Among 10 crystals that contain aluminium, one with a Young's modulus of 121 GPa within 5 GPa is sought. Candidates are calculated one after another using MACE-MPA-0 in MACE.

Values of mean nearest-neighbour distance for the candidates, obtained in earlier calculations, are collected in the table below.

| candidate | structure | mean nearest-neighbour distance (Å) |
|---|---|---|
| Sc2AlInN4 | I4/mmm | 2.159 |
| Al4Rh | R-3m | 2.640 |
| Al3In2As4P | Cm | 2.471 |
| TiAl2Co | R3m | 2.578 |
| AlCoCuRh | F-43m | 2.542 |
| AlCuO2 | P6_3/mmc | 1.888 |
| AlGa2As2P | Pm | 2.422 |
| Al5Cu3Rh2 | Cm | 2.486 |
| Sc3Ta3Al2N2 | Amm2 | 2.300 |
| AlCu6Rh | P-6m2 | 2.596 |

Earlier results for crystals that contain aluminium show that those with a larger mean nearest-neighbour distance mostly have a lower Young's modulus. This trend guides the choice of candidates. The search begins with AlCoCuRh, whose Young's modulus comes out as 178 GPa. As the result exceeds the target, the next candidate has a larger mean nearest-neighbour distance. This is AlCu6Rh, at 2.596 Å, which gives 118 GPa. This crystal is therefore the one sought, and the search ends.